### Matching a target effective hole mass across crystals of space group R3

The goal is an effective hole mass of 0.5 mₑ, within 0.1 mₑ, among 10 crystals of space group R3. We calculate candidates one by one with PBEsol in GPAW 26.7.0.

The table below lists the minimum direct gap of each candidate from earlier calculations.

```
candidate    minimum direct gap (eV)
Sc2AlN3                        2.064
Mg2Ge2N3Cl3                    1.849
VBe2BO6                        2.969
Ag6AsPS6                       1.484
Zn6TeSeS4                      1.400
MgTiBi2S6                      0.890
TiZn2GeO6                      2.898
Al3InO6                        3.732
Sc3InO6                        3.979
Li7VO6                         1.731
```

Among crystals of space group R3, a larger minimum direct gap mostly goes with a larger effective hole mass, according to earlier results. This guides which candidate we try.

We begin with Sc3InO6 and obtain an effective hole mass of 2.2 mₑ. Too high, so we pick Sc2AlN3, with a smaller minimum direct gap of 2.064 eV, and get 0.4 mₑ. That makes this crystal the one we want, and we stop here.